The question addressed here was at which thickness of a film with (100) faces the band gap of GeO2 (rutile) would equal 1.976 eV to within 0.030 eV. It was answered with PBE+D3(BJ) calculations in CP2K. The grid of settings comprised 4.4, 6.6, 8.8 and 11 Å only.

At 4.4 Å, the initial calculation yielded 2.295 eV. Since the result from the extreme setting used first was too high, all remaining candidates lay on one side of it. The run with 8.8 Å followed and yielded 1.786 eV. The target was bracketed by 4.4 Å and 8.8 Å, and a run at 6.6 Å in between gave 1.969 eV. This agreed with the target of 1.976 eV within the tolerance, and no more runs were needed after three runs.

Each calculation reported in this section appears in the table below, in the order in which it was run.

| thickness (Å) | band gap (eV) |
|---|---|
| 4.4 | 2.295 |
| 8.8 | 1.786 |
| 6.6 | 1.969 |